Goal: find, among 11 crystals of three elements, a crystal whose longitudinal speed of sound is 3.56 km/s give or take 0.09 km/s. Method: rev-vdW-DF2, code: VASP, one crystal per run. For each candidate, the volume per atom is known from earlier calculations and is given in the following table.

\begin{tabular}{lrr}
\hline
candidate & structure & volume per atom (Å³) \\
\hline
HfPtSi & half-Heusler & 18.7 \\
Cd2TeSe & P4/mmm & 25.7 \\
Ge2TeSe & P4/mmm & 24.7 \\
Ge2SeS & P4/mmm & 21.2 \\
Ge3Te2Se & P3m1 & 26.0 \\
Sn2TeSe & P4/mmm & 30.0 \\
Pb2TeSe & P4/mmm & 32.1 \\
Pb4Te3Se & Pm-3m & 33.4 \\
B3PN2 & Cm & 9.7 \\
CsLiSe & P4/nmm & 28.6 \\
Sr2MgS3 & P-3m1 & 23.7 \\
\hline
\end{tabular}

A useful guide for crystals of three elements: in earlier results, a larger volume per atom mostly came with a lower longitudinal speed of sound. We choose candidates with this in mind.

For HfPtSi, the first candidate, the longitudinal speed of sound is 4.64 km/s. The result is above the target. We move to a larger volume per atom and pick Ge2SeS (21.2 Å³), which gives 5.02 km/s. With Ge2SeS we went further from the target instead of closer. The volume per atom clearly does not decide everything, but we continue. To bring the value down we choose a larger volume per atom: Cd2TeSe has 25.7 Å³ and gives 3.60 km/s. The result lies within the tolerance, so this crystal is the one we wanted.